The task is to find the pressure at which the maximum atomic spin moment of Fe5Ni2Pt3 (P4/mmm) reaches 2.748 μB, within 0.005 μB. Each run is a PBEsol calculation in GPAW. Runs are available only at the following settings: 0, 2.5, 5 and 10 GPa.

The initial run is made at 5 GPa and gives 2.699 μB. The result lies below the target. To find the direction, a second run at 10 GPa is needed, and it gives 2.656 μB. A straight line through the last two runs reaches the target at about -0.7 GPa. The nearest available setting is 0 GPa, which gives 2.748 μB. The target of 2.748 μB is met within the tolerance after three runs.